Target: a volume per atom of 12.87 Å³ ± 0.03 Å³ for ZnIn2O4 (Pnma). Setting varied: pressure. Method: PBEsol, run in VASP 6.6.1. Only the settings 0, 1.5, 3, 4.5 and 6 GPa are available for runs.

Starting at 4.5 GPa, the result is 12.38 Å³.

So far the value is too low, and pressure lowers the volume per atom. Hence the next run uses 1.5 GPa. Result: 12.70 Å³.

A straight line through the last two runs reaches the target at about -0.1 GPa. The nearest available setting is 0 GPa, which gives 12.88 Å³.

That is within the tolerance. The search stops here, after three runs.